Which of 11 crystals that contain copper has an extinction coefficient at 193 nm of 0.909, within 0.060? The extinction coefficient at 193 nm is calculated with PBEsol in VASP, one candidate at a time. The minimum direct gap of each candidate is known from earlier calculations and is listed below.

| candidate | minimum direct gap (eV) |
|---|---|
| CuBSe2 (I-42d) | 1.4 |
| CuSeCN (P6_3mc) | 1.8 |
| Cu2SiSe3 (Cc) | 0.3 |
| AlGaCu2Se4 (I-4) | 0.5 |
| YCuS2 (P-4m2) | 1.6 |
| ZnCu2SiSe4 (I-42m) | 0.4 |
| CuTeCN (P6_3mc) | 1.4 |
| ScCuS2 (I-42d) | 1.3 |
| AlCuO2 (P6_3/mmc) | 2.5 |
| AlCuSe2 (P6_3/mmc) | 1.1 |
| AlCuS2 (P6_3/mmc) | 1.5 |

The choice is guided by earlier results for crystals that contain copper. In these, a larger minimum direct gap mostly accompanies a lower extinction coefficient at 193 nm. The first candidate is CuTeCN. Its extinction coefficient at 193 nm comes out as 1.421. The result exceeds the target. The next candidate should have a larger minimum direct gap, and CuSeCN, at 1.8 eV, is chosen. It yields 0.897. The search is complete. This crystal is the one that was looked for.